Tuning the volume per atom of Hf2Ti3O10 (R-3m) through the pressure

Our task concerns Hf2Ti3O10 (R-3m). We look for the pressure at which its volume per atom is 9.75 Å³, within 0.03 Å³. The calculations use PBE and run in CP2K. Keep in mind that only a few settings are available. They are 0, 5, 10 and 15 GPa.

We begin at 10 GPa. The first run gives 9.58 Å³.

The current value is too low. Here the physics helps, since pressure lowers the volume per atom. The next setting is therefore 5 GPa. It gives 9.75 Å³.

We have hit the target within the tolerance. The search is over.